The task is to locate the biaxial strain in the (001) plane at which AlGa4InSb6 (Cm) reaches a mean nearest-neighbour distance of 2.68 Å, with a tolerance of 0.01 Å. Calculations were done with PBE in VASP 6.6.1. Runs are available only at -3, -1.5, 0, +1.5 and +3 %.

First, at 0 %: 2.70 Å. The value so far is too high. Since stretching a crystal usually moves its atoms apart, the next run moves to -3 %, which gives 2.66 Å. From the last two points, a linear estimate places the target at about -1.5 %. The run at -1.5 %, the closest setting, returns 2.68 Å. This lies within tolerance of the target of 2.68 Å, and the search ends after three runs.